Which of the crystals of space group Cmm2 has the wanted band gap

Question: which of 10 crystals of space group Cmm2 has a band gap of 3.2 eV, within 0.1 eV? We calculate the band gap with mBJ in VASP 6.6.1, one candidate at a time. Before these calculations, the structures had been relaxed with r2SCAN. The table lists the known mean atomic mass of each candidate.

```
candidate	mean atomic mass (u)
MgCdB4H16	9
AlIn3As2P2	73
Hf2TiSiO8	47
Nb2MoO8	37
Hf2SiSnO8	53
AlIn3Sb2P2	85
Sr2Ca2As2O	60
Zr2HfTiO8	45
V2MoO8	30
ZrHf2SiO8	50
```

In earlier results for crystals of space group Cmm2, mean atomic mass and band gap mostly move in opposite directions: a higher mean atomic mass, a smaller band gap. That tells us where to look.

We start with Sr2Ca2As2O, which gives 1.8 eV.

Since that is too low, we pick a crystal with a lower mean atomic mass, namely Zr2HfTiO8 at 45 u. It gives 3.5 eV.

The last two results, on a straight line, point to a mean atomic mass of about 48 u. Hf2TiSiO8 is closest with 47 u and gives 3.2 eV.

That matches the target of 3.2 eV, so this crystal is the one, found after three runs.